## Which biaxial strain in the (0001) plane gives GaBAs2 (R3m) the wanted density

Calculations with r2SCAN in VASP serve to determine the biaxial strain in the (0001) plane at which GaBAs2 (R3m) reaches a density of 5.34 g/cm³, within 0.01 g/cm³. Calculations can be carried out only at the following settings: -2.25, -1.5, -0.75 and 0 %.

A first run at 0 % yields 5.27 g/cm³. At this stage the value is too low. Given that stretching a crystal usually lowers its density, -0.75 % is the setting to try next, and it gives 5.34 g/cm³. This is within the tolerance of the target, and the search ends.